The aim is to find, among 14 crystals that contain tin, a crystal whose bulk modulus is 140.75 GPa, to within 3.00 GPa. Candidates are calculated one after the other using PET-OMat-S+D3(BJ) in UPET.

The table below lists the volume per atom of each candidate, taken from earlier calculations.

\begin{tabular}{lr}
\hline
candidate & volume per atom (Å³) \\
\hline
Na2SnTeO6 (R-3) & 11.80 \\
VSn4S10 (C2/m) & 21.54 \\
Si3Ge6Sn5 (R3m) & 26.53 \\
ZrHfSn3Se5S5 (P3m1) & 23.81 \\
GeSn3S8 (I-42m) & 24.41 \\
MgSn2I6 (P-31m) & 38.07 \\
Sn3N4 (P6\_3/m) & 16.78 \\
HgSnSe2 (Cm) & 26.70 \\
Sn3N4 (P31c) & 17.03 \\
Sn3Se4S2 (C2/m) & 24.77 \\
GeSnSeS3 (P3m1) & 21.97 \\
Sn3Se2S4 (P-1) & 23.79 \\
K2MgSnF6 (C2/m) & 15.67 \\
HfSnSe3S (P3m1) & 24.16 \\
\hline
\end{tabular}

Among crystals that contain tin, a larger volume per atom has mostly gone with a lower bulk modulus in earlier results. That is a useful guide for picking the next candidate.

The first crystal calculated is Sn3Se2S4. Its bulk modulus is 37.44 GPa. To bring the value up, a crystal with a smaller volume per atom is needed. Na2SnTeO6, with a volume per atom of 11.80 Å³, gives 139.57 GPa. This crystal is within the tolerance, and the search is complete.